## Finding a crystal with the right density among crystals of space group I4/mmm

We have 12 crystals of space group I4/mmm and want the one whose density is 18.96 g/cm³, within 0.30 g/cm³. Each candidate gets its own PBEsol calculation in the unnamed code, one after another. For every candidate the mean atomic mass is already known, and here it is:

```
candidate   mean atomic mass (u)
Pt3Mo                      170.3
Cd3Br4F2                    77.2
NbAl5Pt2                    77.2
V3Cu2                       56.0
Eu3In2O5F2                  67.0
TiGa2                       62.4
Hf2Ag                      155.0
Al3Mo2                      54.6
Ti4CN2                      33.1
FeSiGe                      52.2
Zr4CN3                      52.4
LaNi2Ge2                    80.3
```

We lean on earlier results for crystals of space group I4/mmm here, which show that those with a higher mean atomic mass mostly also have a higher density.

Our first pick is V3Cu2. It comes out at 7.54 g/cm³. We're below the target, so we pick Pt3Mo, whose mean atomic mass of 170.3 u is higher. That gives 18.95 g/cm³. So the search stops here, since this crystal is the one we were after, found after two runs.